Finding a crystal with a wanted band gap among crystals of space group P6_3/mmc

In this example, the question is which of 11 crystals of space group P6_3/mmc has a band gap of 1.018 eV, within 0.090 eV. We calculate the band gap for one candidate at a time, using r2SCAN+D3(BJ)-ATM in the unnamed code.

From earlier calculations we already know the mean nearest-neighbour distance of each candidate. The table lists them.

| candidate | mean nearest-neighbour distance (Å) |
|---|---|
| LiO | 1.78 |
| GdZnTl | 2.89 |
| LaZnTl | 2.95 |
| NbO2 | 2.07 |
| AlCuSe2 | 2.32 |
| MoS2 | 2.40 |
| AlCuO2 | 1.87 |
| WO2 | 2.03 |
| Cu3Sn | 2.60 |
| AlCuS2 | 2.20 |
| Ti2GeC | 2.27 |

For crystals of space group P6_3/mmc, earlier results show a common pattern: when the mean nearest-neighbour distance is larger, the band gap is mostly smaller. Let's use that to pick candidates. As a first try, LiO gives 2.858 eV. The value lies above the target. A crystal with a larger mean nearest-neighbour distance is therefore next: MoS2, whose mean nearest-neighbour distance is 2.40 Å. It gives 1.057 eV. This crystal matches the target, which ends the search after two runs.